Finding the strain along [100] under uniaxial stress that gives TaNb3P4 (C2) a chosen mean nearest-neighbour distance

We look for the strain along [100] under uniaxial stress that brings the mean nearest-neighbour distance of TaNb3P4 (C2) to 2.509 Å within 0.001 Å, using PET-OMat-S+D3(BJ) in UPET. Runs are possible at -1.5, -1, -0.5 and 0 %, and at no other setting.

The search begins at 0 %, which gives 2.516 Å.

We know that stretching a crystal usually moves its atoms apart. With the current value too high, this points to −1 %, which yields 2.509 Å. With this run the target 2.509 Å is met within the tolerance. The search is complete after two runs.